Which of 11 crystals of space group P-3m1 that contain nitrogen has a density of 7.3 g/cm³, within 0.3 g/cm³? We calculate the density candidate by candidate with r2SCAN in VASP. The candidates and their known mean atomic mass are:

```
candidate  mean atomic mass (u)
Hf2SiN4                    63.0
Li2ZrN2                    26.6
Hf6C5N                     95.4
NbMoN2                     54.2
HfRuN2                     76.9
ScInBN3                    35.4
TiNb2N3                    45.9
Ba6Na2PN                   91.5
Li2HfN2                    44.1
HfTaN2                     96.9
Hf2VN3                     75.0
```

Earlier results indicate that, among crystals of space group P-3m1 that contain nitrogen, the density is mostly higher when the mean atomic mass is higher. We let this guide the search.

1. We start with Hf6C5N. The calculation gives 12.9 g/cm³.
2. To lower the result, we pick NbMoN2, whose mean atomic mass is lower at 54.2 u. The calculation gives 8.6 g/cm³.
3. The last two results define a line that meets the target at a mean atomic mass of roughly 41.7 u. We choose Li2HfN2, with 44.1 u, and get 7.4 g/cm³.

This crystal matches the target of 7.3 g/cm³, and the search stops after three runs.